The search concerns BaSe (rock salt): which biaxial strain in the (001) plane gives a density of 4.824 g/cm³, within 0.010 g/cm³? It is carried out with MS2 in VASP. No settings other than -1.5, -0.75, 0, +0.75 and +1.5 % are available for runs.

First, +0.75 % is tried, giving 4.882 g/cm³.

So far the result is too high. It is known that stretching a crystal usually lowers its density. The next setting was therefore +1.5 %, which gave 4.821 g/cm³.

This is within the tolerance of the target, and the search ends.

Interpolation between runs puts exactly 4.824 g/cm³ at about +1.463 %.